The biaxial strain in the (0001) plane at which the volume per atom of Ti (hcp) reaches 17.046 Å³, within 0.040 Å³, is sought by calculations with r2SCAN in the unnamed code. Calculations are available for -3.6, -2.4, -1.2 and 0 % only.

The first calculation, at 0 %, results in 17.301 Å³. It is known that stretching a crystal usually gives it more volume. As the current value is too high, -1.2 % is run next and gives 17.051 Å³. This is within the tolerance, and the search is ended.